This part searches for a value of the isotropic strain that brings the width of the top valence band of Mg2Ge (antifluorite) to 2.87 eV. Results within 0.02 eV count as a match. The method is PBE, and the program is the unnamed code. Runs are possible only at the following settings: -2.96, 0, +1.44 and +2.1 %.

At 0 %, the first run gives 2.65 eV.

This value is too low. One run does not show which way to go. So a second run is made at +2.1 %. It gives 2.52 eV.

A straight line through the last two runs reaches the target at about −3.55 %. The nearest available setting is −2.96 %. It gives 2.86 eV.

This value is close enough to 2.87 eV. No further runs are needed.